Selecting from crystals with the half-Heusler structure by density

Calculations with PBE in GPAW are run on 8 crystals with the half-Heusler structure in turn. The aim is a density of 9.47 g/cm³. The tolerance is 0.20 g/cm³.

Each candidate's mean atomic mass is available before the search starts. The values are as follows.

```
candidate  mean atomic mass (u)
ScPdSb                       91
ScPtSb                      121
HfNiSn                      119
ScNiSb                       75
CeSeO                        78
InTlPt                      171
ZrHO                         36
AlCuPt                       95
```

In earlier results for crystals with the half-Heusler structure, the mean atomic mass and the density mostly rise together. Candidates with a higher mean atomic mass are therefore expected to have a higher density. This guides the choice. The first calculation is for ZrHO. The density is 5.67 g/cm³. This result is too low. The next candidate therefore has a higher mean atomic mass. It is AlCuPt, with a mean atomic mass of 95 u. Its result is 9.35 g/cm³. Its result matches the target of 9.47 g/cm³ within the tolerance. This crystal is the one sought.